### Selecting one of the crystals of space group Pmmm that contain oxygen by density

Among 11 crystals of space group Pmmm that contain oxygen, I searched for one with a density within 0.100 g/cm³ of 8.666 g/cm³, calculating the candidates one at a time with PBEsol in VASP. Below, each candidate is listed with its known mean atomic mass.

| candidate | mean atomic mass (u) |
|---|---|
| HfTi2WO8 | 49 |
| HfNbVIrO8 | 54 |
| ZrHfO4 | 56 |
| NbWO5 | 51 |
| TaRuO4 | 58 |
| Ti2TaVO8 | 38 |
| W2MoTeO12 | 49 |
| BaSrMn2O5 | 46 |
| Ta2NbWO8 | 64 |
| ZrHf2SnO8 | 58 |
| ZnCdO2 | 52 |

Among crystals of space group Pmmm that contain oxygen, earlier results show that those with a higher mean atomic mass mostly have a higher density. I used this to guide the choice.

The first candidate is HfTi2WO8, and its density comes out as 7.258 g/cm³. Since the result is too low, the next candidate has a higher mean atomic mass. I chose TaRuO4 (58 u), which gives 8.619 g/cm³. This is the crystal sought, with a value that matches 8.666 g/cm³ within the tolerance.